The task is to find the share of Zn replaced by Hg at which ZnS (zinc blende) has a Grüneisen parameter of 0.642, within 0.020. I use PBEsol in VASP for the calculations. Runs are available at 0, 25, 50, 75 and 100 % and at no other setting.

My first run, at 25 %, gives 0.745. Too high, but from one point I do not know which way to move. A second run at 0 % gives 0.825. According to a linear estimate from the last two runs, about 57 % should hit the target. The nearest available choice is 50 %. It yields 0.656. With 0.656 at 50 %, I have reached 0.642 within the tolerance, after three runs.